We look for the pressure that brings the density of ScAlGa2O6 (P4/mmm) to 4.488 g/cm³, to within 0.010 g/cm³, with PBEsol calculations run in VASP. Calculations are limited to the settings 0, 3, 6 and 9 GPa.

The run at 3 GPa comes first and returns 4.587 g/cm³. The current result is too high. Because pressure raises the density, the step goes to 0 GPa. It gives 4.481 g/cm³. That meets the target 4.488 g/cm³ within the tolerance. Search complete after two runs.